# Finding the biaxial strain in the (110) plane that brings MgO (rock salt) to a chosen density

To find where the density of MgO (rock salt) comes to 3.51 g/cm³, within 0.01 g/cm³, we vary the biaxial strain in the (110) plane and calculate each setting with LDA in VASP. Each candidate setting must come from this list: 0, +1.2, +2.4 and +3.6 %.

We start at +1.2 % and obtain 3.65 g/cm³. The value so far is too high. Since stretching a crystal usually lowers its density, the next run moves to +3.6 %, which gives 3.51 g/cm³. That is within the tolerance, so the search stops here.